Exercise: which of 10 crystals that contain gallium has a maximum zone-centre phonon frequency without LO shift of 338 cm⁻¹, within 10 cm⁻¹? The maximum zone-centre phonon frequency without LO shift is calculated with LDA in VASP, one candidate at a time. Each candidate's bulk modulus is known from earlier calculations and is shown in the table.

<table>
<tr><th>candidate</th><th>structure</th><th>bulk modulus (GPa)</th></tr>
<tr><td>Al2Ga2PN3</td><td>Pmm2</td><td>163</td></tr>
<tr><td>AlGaSbAs</td><td>R3m</td><td>64</td></tr>
<tr><td>AlGaIn2Sb4</td><td>P-4m2</td><td>51</td></tr>
<tr><td>GaIn2P3</td><td>I-4m2</td><td>76</td></tr>
<tr><td>Al2Ga2InAs5</td><td>R3m</td><td>71</td></tr>
<tr><td>GaAlN2</td><td>P3m1</td><td>207</td></tr>
<tr><td>AlGa3SbP3</td><td>Pmm2</td><td>79</td></tr>
<tr><td>GaN</td><td>NiAs type</td><td>237</td></tr>
<tr><td>ZnGa2Se2S2</td><td>Cmm2</td><td>57</td></tr>
<tr><td>ScGaIn2O6</td><td>R3</td><td>195</td></tr>
</table>

For crystals that contain gallium, earlier results link the two properties: a higher bulk modulus mostly comes with a higher maximum zone-centre phonon frequency without LO shift. This tells us which candidate to try.

1. We start with GaN. The result is 615 cm⁻¹.
2. This is too high. So we pick a crystal with a lower bulk modulus: AlGa3SbP3, with 79 GPa. It gives 420 cm⁻¹.
3. Too high. We move to a lower bulk modulus and choose AlGaIn2Sb4 (51 GPa). This gives 317 cm⁻¹.
4. By a linear estimate, the target needs a bulk modulus of about 57 GPa. The nearest crystal left is ZnGa2Se2S2, with 57 GPa. Its value is 335 cm⁻¹.

This crystal meets the target of 338 cm⁻¹. We stop after four runs.